# Finding the biaxial strain in the (100) plane that gives TiAl2Ni (Pmc2_1) the wanted density

For TiAl2Ni (Pmc2_1), the density should come to 4.54 g/cm³, within 0.01 g/cm³, and the task is to find the biaxial strain in the (100) plane that does this. Calculations are made with PBE in the unnamed code. Runs are possible only at the following settings: 0, +1, +2 and +3 %.

Starting at 0 %, the calculation gives 4.60 g/cm³. The value so far is too high. Since stretching a crystal usually lowers its density, the next run moves to +2 %, which gives 4.49 g/cm³. Linearly, the last two runs point to about +1.1 %. The run at +1 %, as close as the settings allow, gives 4.54 g/cm³. With 4.54 g/cm³ at +1 %, the target of 4.54 g/cm³ is met. The search used three runs.

The runs described so far are listed below in the order in which they were done.

```
strain (%),density (g/cm³)
0,4.60
2,4.49
1,4.54
```